The question is at which strain along [1-100] under uniaxial stress the band gap of NaCrO2 (R-3m) reaches 1.131 eV, within 0.006 eV. I answered it with PBEsol calculations in VASP 6.6.1. Runs are possible only at -3, -2, -1 and 0 %.

The first run, at 0 %, gives 1.170 eV. With the first run at the limit of the range giving a value that was too high, every remaining setting lies on one side of it. Next in line was -2 %, which gave 1.097 eV. The last two runs give a linear estimate of about -1.1 %. The next run is at -1 %, the nearest setting, and gives 1.134 eV. This meets the target of 1.131 eV within the tolerance, and the search stops after three runs.

Below is each run mentioned so far, in the sequence in which it was carried out.

| strain (%) | band gap (eV) |
|---|---|
| 0 | 1.170 |
| -2 | 1.097 |
| -1 | 1.134 |